Picking one of the crystals that contain tin by its minimum direct gap

The task is to find, among 14 crystals that contain tin, a crystal whose minimum direct gap is 2.654 eV to within 0.100 eV. Each candidate is calculated in turn with HSE06, using VASP 6.6.1. All calculations start from structures that were relaxed with PBE in a previous step. We can use the mean atomic mass, which is already known for all candidates, and which the table below lists.

| candidate | mean atomic mass (u) |
|---|---|
| K2SnBr6 (P4/mnc) | 75 |
| HfTi2Sn3O9 (P4mm) | 52 |
| GeSn5N8 (Pm) | 56 |
| K2SnCl6 (P4/mnc) | 46 |
| Si5SnC6 (P31m) | 28 |
| ScAuSn (half-Heusler) | 120 |
| MgSn2PbO6 (R3) | 56 |
| Tl2SnAs2S6 (P-3) | 79 |
| K2SnPbCl6 (P4/mmm) | 62 |
| Ti2SnPbO6 (R-3) | 52 |
| Ca2TiSnO6 (Pmm2) | 34 |
| ZnSnO3 (R3c) | 46 |
| Si6Ge5Sn (Cm) | 54 |
| TiSnO4 (I-4m2) | 38 |

Since earlier results for crystals that contain tin show that those with a higher mean atomic mass mostly have a smaller minimum direct gap, we let the mean atomic mass guide our choice. We begin the search with Si5SnC6, obtaining a minimum direct gap of 3.334 eV. Because the value is above the target, we look for a higher mean atomic mass and take TiSnO4 (38 u). Its result is 4.212 eV. Against our expectation, the result for TiSnO4 moved away from the target, a reminder that the mean atomic mass is only a rough guide. The search continues. Since we are above the target, the next candidate should have a higher mean atomic mass. We choose K2SnBr6, whose mean atomic mass is 75 u, and get 2.590 eV. With this result the search is over, because this crystal is the one being sought.